Using PBEsol in the unnamed plane-wave code, we search for the biaxial strain in the (001) plane at which the density of VGa (Cmcm) lies within 0.010 g/cm³ of 7.417 g/cm³. We are restricted to the settings -1.5, -0.75, 0, +0.75 and +1.5 %, and no other runs can be performed.

The first run, at -0.75 %, gives 7.363 g/cm³. At this stage the value is too low. It is known that stretching a crystal usually lowers its density, and so the setting -1.5 % should bring the value closer to the target. The run gives 7.423 g/cm³. This is within the tolerance of the target, so the search ends here.